For Fe3CoB4 (Pm), the strain along [010] under uniaxial stress is sought that yields a uniaxial stress of 4.0 GPa, with a tolerance of 0.8 GPa. Answers are obtained from PBE calculations carried out with VASP. The available runs are restricted to settings of -3, -1.5, +1.5 and +3 %.

The search starts at -1.5 % and returns -4.5 GPa. The current value is too low. As more stretching needs more tensile stress, the appropriate next setting is +1.5 %, for which the calculation returned 4.1 GPa. The value thus meets the target of 4.0 GPa within the stated tolerance, and the search ends here after two runs.